### The strain along [110] under uniaxial stress at which YAl8Cu4 (I4/mmm) reaches a target uniaxial stress

The question is which strain along [110] under uniaxial stress gives YAl8Cu4 (I4/mmm) a uniaxial stress of 4.3 GPa, within 0.5 GPa. It is answered by calculations with PBE, carried out in GPAW 26.7.0. Calculations are available only at the following settings: -3, -1.5, +1.5 and +3 %.

The first setting tried is -3 %, and the value there is -5.4 GPa.

As the result to date is too low, and because more stretching needs more tensile stress, the search moves to -1.5 %. This gives -2.6 GPa.

The last two runs, joined by a straight line, point to about +2.2 %. The nearest setting that can be used is +1.5 %, giving 2.4 GPa.

Drawing a straight line through the last two results gives about +2.6 % for the target. The run is made at +3 %, the nearest available setting, and yields 4.5 GPa.

This meets the target: at +3 % the value is 4.5 GPa.